Dependence of the volume per atom of Zn5Se2S3 (R3m) on pressure

The aim is the pressure that brings the volume per atom of Zn5Se2S3 (R3m) to 20.12 Å³ within 0.04 Å³. The calculations use PBEsol in Quantum ESPRESSO 7.5. Calculations are available only at 0, 1, 2 and 3 GPa.

We begin at 0 GPa, which gives 20.39 Å³. The value so far is too high. Since pressure lowers the volume per atom, the next run used 1 GPa, which gave 20.12 Å³. The result meets the target of 20.12 Å³ within the tolerance, ending the search after two runs.